# How to find the biaxial strain in the (100) plane that gives SrRuO3 (Pnma) a wanted mean nearest-neighbour distance

At which biaxial strain in the (100) plane does the mean nearest-neighbour distance of SrRuO3 (Pnma) reach 2.058 Å, within 0.001 Å? We answer this with calculations using PBEsol in VASP. Runs are available at -2.4, -1.2, 0, +1.2 and +2.4 % and at no other settings.

The first run, at 0 %, gives 2.074 Å.

A value that is too high can be corrected with some basic physics: stretching a crystal usually moves its atoms apart. So we move to -2.4 %. This gives 2.058 Å. This is within the tolerance of the target, so the search ends here after two runs.